The task is to find, among 11 crystals that contain sulfur, one whose minimum direct gap is 2.329 eV within 0.090 eV. Candidates are calculated one by one with LDA (VWN), using FLEUR MaX-R8.1. The structures used here are those obtained from a preceding relaxation with PBE. Already available for all candidates is the mean atomic mass, listed in the following table.

\begin{tabular}{lrr}
\hline
candidate & structure & mean atomic mass (u) \\
\hline
Zn5PbS6 & P3m1 & 60.5 \\
MgZn5S6 & P3m1 & 45.3 \\
Zn5CdS6 & P3m1 & 52.6 \\
MgS & rock salt & 28.2 \\
Cs2S & P6\_3/mmc & 99.3 \\
SiGeS4 & I-4 & 38.2 \\
ZnCd3Se2S2 & P3m1 & 78.1 \\
CdZnS2 & P-4m2 & 60.5 \\
NaBiS2 & R-3m & 74.0 \\
MgCdSeS & Pmm2 & 61.9 \\
BeS & zinc blende & 20.5 \\
\hline
\end{tabular}

Within crystals that contain sulfur, earlier results show the minimum direct gap mostly falling as the mean atomic mass rises, so that a higher mean atomic mass points to a smaller minimum direct gap. This guides the selection.

For BeS, the first candidate, the calculation gives 5.427 eV.

With the last value too high, ZnCd3Se2S2 is taken next, as its mean atomic mass (78.1 u) is higher. The calculation yields 0.470 eV.

Drawing a straight line through the last two points, one expects the target at a mean atomic mass of roughly 56.5 u. The nearest remaining crystal is Zn5CdS6, with 52.6 u, which yields 1.296 eV.

A linear estimate from the two latest results places the target near a mean atomic mass of 20.7 u. Among the remaining candidates, MgS (28.2 u) is closest, and its result is 3.394 eV.

The linear estimate from the last two results is a mean atomic mass of about 40.6 u. Closest to this among those left is SiGeS4 at 38.2 u, giving 2.340 eV.

Thus SiGeS4 is the crystal sought, with a value of 2.340 eV, found after five runs.